## Searching sheets that contain germanium for a given minimum direct gap

The task is to find, among 9 sheets that contain germanium, one with a minimum direct gap of 1.053 eV ± 0.030 eV. The candidates are calculated one after another with r2SCAN+rVV10 in VASP. Earlier calculations have already determined the mean nearest-neighbour distance of each candidate. These values are listed here.

| candidate | form | mean nearest-neighbour distance (Å) |
|---|---|---|
| ScGe2SbS5 | single layer | 2.627 |
| GeSb2Te4 | single layer | 2.963 |
| GeSb2S4 | single layer | 2.639 |
| GeSe | 3 layers | 2.547 |
| Ge2Sb2S5 | parallel, S over a deeper S | 2.668 |
| GeSn2Se6 | single layer | 2.604 |
| GeSb2Se4 | single layer | 2.764 |
| Ge2TeSe | 2 layers | 2.629 |
| GeO | 5 layers | 2.055 |

For sheets that contain germanium, earlier results suggest that a larger mean nearest-neighbour distance usually comes with a smaller minimum direct gap, so the choice follows that trend.

First, ScGe2SbS5 is calculated, with a minimum direct gap of 0.933 eV.

A candidate with a smaller mean nearest-neighbour distance should bring the value up. The next one is GeSe, whose mean nearest-neighbour distance is 2.547 Å, and it gives 1.300 eV.

From a linear estimate, the target corresponds to a mean nearest-neighbour distance of roughly 2.601 Å. We therefore calculate GeSn2Se6, whose mean nearest-neighbour distance of 2.604 Å is nearest to this, and obtain 1.147 eV.

Taken together, the results so far and the rule that guided the search place the wanted crystal at a mean nearest-neighbour distance between 2.604 Å and 2.627 Å. None of the untried candidates falls in that range, so the search ends without a match. The closest result was that of GeSn2Se6, at 1.147 eV.